The film height of Hf2TeSe2S (single layer) depends on the biaxial strain in its plane. Target: 3.497 Å, tolerance 0.005 Å. Each run is a MACE-MPA-0 calculation in MACE. The calculations cover -1.6, -0.8, 0, +0.8 and +1.6 %. No other settings are available.

First run, at 0 %: 3.440 Å. Below target. We try +0.8 % to learn which way to move. It gives 3.413 Å.

The last two points, joined by a straight line, hit the target near -1.69 %. Next run: -1.6 %. Result: 3.494 Å. This falls within the tolerance, and the search is done.

The runs above are summarized in the table below, oldest first.

| strain (%) | height (Å) |
|---|---|
| 0 | 3.440 |
| 0.8 | 3.413 |
| -1.6 | 3.494 |